The aim here is to find the biaxial strain in the (001) plane at which RbZn4As3 (P4/mmm) has a mean nearest-neighbour distance of 2.684 Å, within 0.001 Å. The mean nearest-neighbour distance was calculated with PBE in the unnamed plane-wave code. The setting can take only the values -1.5, -0.75, 0, +0.75 and +1.5 %, and no other values were available for the calculations.

Starting at +0.75 %, we obtain 2.698 Å.

At this point the value is too high. It is known that stretching a crystal usually moves its atoms apart. Following this, we chose −0.75 %, which gives 2.683 Å.

This is within the tolerance, so the search is complete.